Among 11 crystals of space group P-6m2, a crystal is sought whose density is 3.70 g/cm³, to within 0.40 g/cm³. For this purpose the density is calculated candidate by candidate with optB86b-vdW using VASP.

The table below lists the known mean atomic mass of each candidate.

```
candidate  mean atomic mass (u)
ZnSiN2                     30.4
ZnGeN2                     41.5
TiCo6Mo                    62.2
GaInTe2                   109.9
AlBPN                      20.7
Ta2W3C5                    97.3
W3Mo2C5                    80.3
HgSiN2                     64.2
BP                         20.9
ZnSnN2                     53.0
NbTeS                      84.2
```

The selection makes use of the observation, from earlier results for crystals of space group P-6m2, that a higher mean atomic mass is mostly accompanied by a higher density.

1. The search begins with BP, and its density is found to be 2.17 g/cm³.
2. Since the value falls short of the target, a candidate with a higher mean atomic mass is chosen, namely ZnGeN2 (41.5 u). The calculation yields 5.21 g/cm³.
3. From a straight line through the two most recent results, a mean atomic mass of about 31.3 u is expected to meet the target. The next candidate is ZnSiN2, whose mean atomic mass of 30.4 u comes closest, and the result is 4.31 g/cm³.

The search closes without a crystal being identified. From the values computed so far and from the guiding rule, a mean atomic mass between 20.9 u and 30.4 u is indicated for the sought crystal. No candidate that remains untried lies within this range. The nearest value, 4.31 g/cm³, was found for ZnSiN2.